**Locating a wanted maximum zone-centre phonon frequency without LO shift among crystals of two elements**

The task is to find which of 11 crystals of two elements has a maximum zone-centre phonon frequency without LO shift of 79.50 cm⁻¹, to within 10.00 cm⁻¹. Calculations with PET-OMAD-S in UPET give the maximum zone-centre phonon frequency without LO shift of one candidate at a time. The table below lists the mean atomic mass of each candidate, which is already known.

```
candidate         mean atomic mass (u)
KBr (rock salt)                  59.50
Y4Se3 (R-3m)                     84.65
TiAl3 (I4/mmm)                   32.20
Pb2Bi (P6_3/mmc)                207.79
NbW (CsCl type)                 138.37
TaAl3 (I4/mmm)                   65.47
Ag2O (Pn-3m)                     77.25
Ge5Pb3 (Cm)                     123.09
HfPt2 (I4/mmm)                  189.55
Pb3Sb (Pm)                      185.84
CaBr2 (Pnnm)                     66.63
```

Earlier results for crystals of two elements show that those with a higher mean atomic mass mostly have a lower maximum zone-centre phonon frequency without LO shift, and this guides the choice of the next candidate.

The search starts with NbW, whose maximum zone-centre phonon frequency without LO shift comes out at 234.18 cm⁻¹. Too high, so we pick a crystal with a higher mean atomic mass. The choice is Pb2Bi, at 207.79 u, which gives 77.33 cm⁻¹. The search therefore ends with this crystal, after two runs.